Biaxial strain in the (001) plane and the mean nearest-neighbour distance of ScAlO3 (C2/m)

This part of the data set records a search for the biaxial strain in the (001) plane that brings the mean nearest-neighbour distance of ScAlO3 (C2/m) to 1.8217 Å, to within 0.0009 Å, using calculations with rigid-ion Morse in LAMMPS. The settings available for runs are 0, +1.5, +3 and +4.5 %, and each run uses exactly one of them.

A first calculation at +1.5 % returns 1.8092 Å.

The value so far was too low, and since stretching a crystal usually moves its atoms apart, the search moved to +4.5 %, which gave 1.8216 Å.

That result lies close enough to the target of 1.8217 Å, and no further runs were needed.